# A crystal with a chosen electron affinity among films with (11-20) faces

Using PBEsol in VASP, we calculate the electron affinity of 15 films with (11-20) faces one after another until one reaches 4.122 eV within 0.080 eV. A relaxation with PBE provides the crystal structures used here. The following table gives the band gap of each candidate as obtained in earlier calculations.

| candidate | crystal structure | film | band gap (eV) |
|---|---|---|---|
| LaLuO3(11-20) | P3m1 | 5.6 Å | 2.530 |
| SiGe(11-20) | wurtzite | 3.9 Å, H-capped | 2.900 |
| MgCdTe2(11-20) | P3m1 | 9.3 Å | 1.936 |
| In2BAs3(11-20) | P3m1 | 8.1 Å | 0.578 |
| PtTeSe(11-20) | P3m1 | 3.9 Å | 0.509 |
| Mg3ZnO4(11-20) | R-3m | 7.6 Å | 1.263 |
| ZnCd2S3(11-20) | P3m1 | 4.1 Å | 2.260 |
| Ga2PN(11-20) | P3m1 | 7.1 Å | 1.004 |
| Li3As(11-20) | P6/mmm | 6.8 Å | 0.634 |
| Na3ICl2(11-20) | P-3m1 | 8.5 Å | 3.362 |
| MgZnSe2(11-20) | P3m1 | 8.3 Å | 2.293 |
| ZnCd2SeS2(11-20) | P3m1 | 8.3 Å | 1.611 |
| LiTaO3(11-20) | R3c | 10.4 Å | 3.390 |
| Pb2SeS(11-20) | R-3m | 8.6 Å | 1.218 |
| CdZnS2(11-20) | R3m | 6.0 Å | 1.967 |

Earlier results for films with (11-20) faces show that those with a larger band gap mostly have a smaller electron affinity, and this trend guides the choice among the candidates.

Starting with LaLuO3(11-20), we find an electron affinity of 1.457 eV. This is too low, so we turn to a crystal with a smaller band gap: PtTeSe(11-20), with 0.509 eV, gives 4.223 eV. A linear estimate from the last two points suggests a band gap near 0.583 eV. The closest remaining candidate is In2BAs3(11-20), at 0.578 eV, giving 4.205 eV. The value exceeds the target, and we choose Li3As(11-20), whose band gap is larger at 0.634 eV. It gives 3.349 eV. Search terminated without result. From the results so far and the search rule, the sought crystal should have a band gap between 0.578 eV and 0.634 eV. None of the untried candidates falls in this interval. Closest value obtained: 4.205 eV, for In2BAs3(11-20).